The task is to find the biaxial strain in the (0001) plane for which the mean nearest-neighbour distance of Ti3AlC2 (P6_3/mmc) equals 2.1992 Å, allowing 0.0010 Å. Runs are done with PET-OMAD-S in UPET. Calculations are limited to the settings -3, -2, -1 and 0 %.

The first calculation, at -1 %, comes out at 2.2071 Å. As the value is too high and stretching a crystal usually moves its atoms apart, the search moves to -3 %. This gives 2.1904 Å.

Drawing a straight line through the last two points puts the target near -1.9 %. The closest setting on offer is -2 %. Result: 2.1986 Å. That meets the target of 2.1992 Å within tolerance. No further runs needed.